Tuning the change in volume per atom of C (diamond) by pressure

This entry tracks a search for the pressure that brings the change in volume per atom of C (diamond) to -2.55 %, within 0.09 %, using Tersoff calculations in LAMMPS. Bear in mind that we can only look at 3, 6, 9 and 12 GPa, since those are the settings for which runs can be done here.

At 3 GPa, the starting point, the result is -0.66 %.

The first run sat at one end of the available settings and its value came out too high. That leaves only the settings on one side, so the next run uses 9 GPa, which gives -1.92 %.

From the last two runs, a linear estimate places the target at about 12.0 GPa. At 12 GPa, the closest available setting, the result is -2.52 %.

That meets the target within the tolerance, which ends the search after three runs.